## Matching a wanted formation energy within crystals that contain magnesium

Search over 12 crystals that contain magnesium for a formation energy of -1.394 eV/atom, within 0.070 eV/atom. One PBE+D3(BJ) calculation per candidate, run in Quantum ESPRESSO 7.5.

The candidates and their mean nearest-neighbour distances, as found in earlier calculations, are as follows.

```
candidate,structure,mean nearest-neighbour distance (Å)
Mg2Sn,antifluorite,2.906
MgHgTeSe,R3m,2.681
MgZnCl4,P2/m,2.479
MgIn3,P4/mmm,3.171
MgZnH4O4,C2/m,1.206
CaMgH4O4,C2/m,1.228
MgCd2Cl6,P-31m,2.551
Sr2MgCu2Bi2O8,I4/mmm,2.142
MgZnCl4,C2/m,2.480
MgB2F8,P-3m1,1.457
MgZnI2Br2,Pmm2,2.555
Mg3Sb2,P-3m1,2.858
```

For crystals that contain magnesium, earlier results link mean nearest-neighbour distance and formation energy: where the mean nearest-neighbour distance is larger, the formation energy is mostly higher as well. This sets the order of the search.

First candidate: MgZnI2Br2, formation energy -1.190 eV/atom. To bring the value down, MgZnCl4 (P2/m) is chosen for its smaller mean nearest-neighbour distance (2.479 Å). Result: -1.600 eV/atom. Too low, so a crystal with a larger mean nearest-neighbour distance is next: MgCd2Cl6 (mean nearest-neighbour distance 2.551 Å). It gives -1.481 eV/atom. The search ended without a match. Based on the results so far and the search rule, the wanted crystal should have a mean nearest-neighbour distance between 2.551 Å and 2.555 Å, but none of the untried candidates falls in that range. The closest result was that of MgCd2Cl6, at -1.481 eV/atom.